The aim is the biaxial strain in the (100) plane at which Ga5InSe4S2 (Cm) has a density of 4.70 g/cm³, within 0.01 g/cm³. Runs with PBE+D3(BJ) in GPAW 26.7.0 are used to find it. Runs are available only at 0, +1.2, +2.4 and +3.6 %.

The run at 0 % comes first and gives 4.79 g/cm³. It is known that stretching a crystal usually lowers its density. The value so far being too high, +1.2 % was chosen next and gave 4.74 g/cm³. A straight line through the last two runs reaches the target at about +2.2 %. The nearest available setting, +2.4 %, gives 4.70 g/cm³. This lies within the tolerance of the target, so the search ends.